At which pressure does the volume per atom of Ba2LaRuO6 (P-1) come to 15.09 Å³, within 0.07 Å³? Calculations with HSE06 in VASP 6.6.1 answer this. Runs are possible at 0, 4, 8 and 16 GPa and at no other setting.

Starting at 0 GPa, the calculation gives 15.52 Å³. With the result too high, the choice of the next setting follows from the fact that pressure lowers the volume per atom. Running 4 GPa gives 15.09 Å³. At 4 GPa, the result is 15.09 Å³, which meets the target. The search took two runs.